Here the search runs over crystals, not settings: 11 crystals that contain zinc, each calculated in turn with PBE in GPAW 26.7.0, until one has a minimum direct gap of 1.982 eV within 0.080 eV.

From earlier calculations we already know the mean nearest-neighbour distance for each candidate:

| candidate | structure | mean nearest-neighbour distance (Å) |
|---|---|---|
| Zn3HgTe4 | P3m1 | 2.695 |
| CdZnS2 | P3m1 | 2.409 |
| MgZnAl4Se8 | F-43m | 2.540 |
| Zn3Te2Se | C222 | 2.623 |
| ZrZnTl2S4 | C2/m | 2.645 |
| ZnIn2Se4 | I-42m | 2.536 |
| HfZnIn2O6 | R-3 | 2.111 |
| ZnS | P3m1 | 2.356 |
| Zn4SeS3 | Cm | 2.367 |
| Mg3ZnSe4 | Cmmm | 2.707 |
| SrYTaZnO6 | F-43m | 2.148 |

Earlier results for crystals that contain zinc show that those with a larger mean nearest-neighbour distance mostly have a smaller minimum direct gap. We use this to guide the choice. Candidate one is HfZnIn2O6, and its minimum direct gap is 2.297 eV. That is too high, so the next crystal should have a larger mean nearest-neighbour distance: SrYTaZnO6, with 2.148 Å. It gives 2.885 eV. Against the rule of thumb, SrYTaZnO6 took us away from the target. The mean nearest-neighbour distance alone does not decide the result, so the search goes on. To come down, we choose Zn4SeS3, whose mean nearest-neighbour distance is larger, at 2.367 Å. Its result is 1.664 eV. A straight line through the last two results puts the target at a mean nearest-neighbour distance of about 2.310 Å. Of the crystals left, ZnS (2.356 Å) comes nearest, and it gives 2.012 eV. That matches 1.982 eV closely enough, and we have found our crystal.